**The mean nearest-neighbour distance of Si3Sn2 (Imm2) as a function of biaxial strain in the (100) plane, and where it hits the target**

The aim is to find the biaxial strain in the (100) plane at which Si3Sn2 (Imm2) has a mean nearest-neighbour distance of 2.462 Å, to within 0.001 Å. The runs use GFN1-xTB in tblite. We can only run the calculations at -1, -0.5, 0, +0.5 and +1 %.

The search opens with a run at -0.5 %, which gives 2.457 Å. So far the result is too low. We know that stretching a crystal usually moves its atoms apart, so the next run uses 0 %. It gives 2.462 Å. The value lies within the tolerance of the target, so no further runs are needed.